This experiment determines, with PBE in VASP, the strain along [100] under uniaxial stress at which Fe3NiPdPt (Amm2) has a uniaxial stress within 0.400 GPa of −4.243 GPa. The protocol allows calculations at -1.6, -0.8, +0.8 and +1.6 % and at no intermediate or further settings.

The first run is made at +1.6 % and gives 3.804 GPa. At this stage the result is too high, and more stretching needs more tensile stress. Setting −0.8 % is therefore run next. It gives −2.059 GPa. A straight line through the last two runs reaches the target at about −1.69 %. The nearest available setting is −1.6 %, which gives −4.305 GPa. With this result inside the tolerance, the search is concluded.